We are looking for a crystal among 8 crystals of space group I-4m2 that contain phosphorus whose band gap is 1.394 eV, give or take 0.060 eV. Each candidate is calculated separately with r2SCAN+rVV10 in VASP 6.6.1. The crystal structures had been relaxed with PBEsol before these calculations. For every candidate, the mean atomic mass is known beforehand and listed here.

```
candidate   mean atomic mass (u)
LaGdP2O8                   40.51
Al5As3P2                   42.16
Ga2InBi2P                 117.20
Ga3Sb2P                    80.61
Ga5SbAs2P2                 68.22
Al5SbAs2P2                 46.85
Al2Ga2InP5                 46.31
In5SbAs2P2                 90.77
```

Among crystals of space group I-4m2 that contain phosphorus, a higher mean atomic mass mostly goes with a smaller band gap, according to earlier results. That helps us decide which candidate to try.

For Ga5SbAs2P2, the first crystal we try, the result is 0.858 eV.

Too low. We pick Al5SbAs2P2, whose mean atomic mass is lower at 46.85 u, and obtain 1.185 eV.

The value is below the target, so we go to a lower mean atomic mass. Al5As3P2, with 42.16 u, gives 1.706 eV.

The last two results give a linear estimate of about 44.97 u for the mean atomic mass. Of the crystals still left, Al2Ga2InP5 is closest at 46.31 u. Its result is 1.611 eV.

The search stops here with no hit. Judging from the results and the selection rule, the mean atomic mass of the wanted crystal should lie between 46.31 u and 46.85 u, and no candidate left on the list has a mean atomic mass in that window. For reference, the nearest value came from Al5SbAs2P2: 1.185 eV.